Which of the 14 crystals of space group P3m1 that contain phosphorus has an isotopically pure lattice thermal conductivity at 300 K of 48.23 W/(m K), within 2.00 W/(m K)? To answer this, candidates were calculated one after another with r2SCAN in the unnamed code. For each candidate the mean atomic mass is already available, and the values are listed below.

| candidate | mean atomic mass (u) |
|---|---|
| In6SbAs3P2 | 91.45 |
| Ga2InAs2P | 72.51 |
| Al3Ga3AsP5 | 43.33 |
| Al2Ga4Sb3P3 | 65.92 |
| In6As5P | 91.21 |
| Al3SbAsP | 51.43 |
| AlGaIn4P6 | 61.82 |
| Ga3SbAsP | 72.80 |
| Al6As5P | 47.29 |
| B3SbAsP | 43.35 |
| In3SbAsP | 95.35 |
| In6Sb2AsP3 | 91.69 |
| Al6SbP5 | 36.54 |
| AlGa5As2P4 | 54.11 |

Earlier data for crystals of space group P3m1 that contain phosphorus suggest that the mean atomic mass and the isotopically pure lattice thermal conductivity at 300 K vary in opposite directions: where the mean atomic mass is higher, the isotopically pure lattice thermal conductivity at 300 K is mostly lower. The choice of candidates followed this pattern. In6SbAs3P2 was calculated first, with an isotopically pure lattice thermal conductivity at 300 K of 13.30 W/(m K). Since the value was too low, Ga3SbAsP was calculated next, its mean atomic mass of 72.80 u being lower. The result was 23.09 W/(m K). The result lies below the target. The next candidate, AlGaIn4P6, has a lower mean atomic mass (61.82 u) and gave 32.20 W/(m K). A straight line through the last two results places the target at a mean atomic mass of about 42.50 u. Of the remaining candidates, Al3Ga3AsP5 (43.33 u) comes closest, and it gave 47.88 W/(m K). This crystal thus satisfies the target of 48.23 W/(m K) and concludes the search.